At which biaxial strain in the (0001) plane does the band gap of Si3N4 (P31c) reach 4.492 eV, within 0.030 eV? Calculations with PBE+D4 in VASP answer this question. Structural relaxation preceded the calculations and was done with PBEsol. At present, runs can be set up at 0, +1, +2 and +3 % only.

With the first setting, +2 %, the value is 4.289 eV.
Since the value is too low and the direction is not yet known, a second run follows at 0 %, giving 4.662 eV.
Drawing a straight line through the last two results puts the target near +0.9 %, so the next run is at +1 %. It gives 4.482 eV.
That is close enough to 4.492 eV, so the search stops after three runs.